Calculations with HSE06@PBE in GPAW 26.7.0 are performed on one candidate at a time to find which of 13 films that contain potassium has an electron affinity of 3.25 eV, within 0.10 eV. The geometries used here had been obtained beforehand by relaxation with LDA.

The following table lists the candidates together with their band gap, taken from earlier calculations.

| candidate | crystal structure | film | band gap (eV) |
|---|---|---|---|
| K2PtS2(010) | Immm | 10.3 Å | 1.31 |
| KAuCl4(100) | I4/mcm | 10.6 Å | 2.92 |
| KLiNb2O6(0001) | – | 9 Å, K at the surface | 4.08 |
| K2Se3(110) | Cmc2_1 | 17.9 Å | 1.55 |
| K2ICl(11-20) | R-3m | 6.8 Å | 4.57 |
| CsKO(110) | half-Heusler | 7.0 Å | 2.19 |
| K2BrCl(10-10) | R-3m | 3.8 Å | 4.44 |
| RbKNa2H4(110) | – | 10 Å, Rb at the surface | 3.23 |
| K2Se(111) | antifluorite | 17.2 Å | 2.96 |
| KNa2AgH4(110) | – | 10 Å, Ag at the surface | 2.19 |
| KNa2TlH4(110) | – | 10 Å, Tl at the surface | 2.19 |
| K2S(111) | antifluorite | 8.3 Å | 3.01 |
| KNaH2(110) | – | 10 Å, K at the surface | 3.80 |

Earlier results indicate that, within films that contain potassium, the electron affinity mostly falls as the band gap rises: those with a larger band gap have a smaller electron affinity. The search was directed on this basis.

1. The search is begun with K2S(111), giving 0.97 eV.
2. The result lies below the target. Accordingly, K2PtS2(010), whose band gap of 1.31 eV is smaller, is calculated next and gives 3.49 eV.
3. A straight line through the last two results places the target at a band gap of about 1.47 eV. Of the remaining candidates, K2Se3(110) comes nearest (1.55 eV) and gives 3.26 eV.

This crystal is therefore the one that was sought, and the search was concluded after three runs.